At which uniaxial strain along z does the band gap of ZnS (zinc blende) come to 1.96 eV, to within 0.01 eV? Calculations with PBE in the unnamed code are used to answer this. Calculations are available only at the following settings: -3, -2.5, -2, -1.5, -1, -0.5, 0, +0.5, +1, +1.5, +2, +2.5 and +3 %.

Starting at 0 %, the value obtained is 2.02 eV. This is above the target. Since a single run does not show which direction to take, a second run is made at +1 %. It gives 1.96 eV. The result is within the tolerance, so no further run is needed. In total, two runs were made.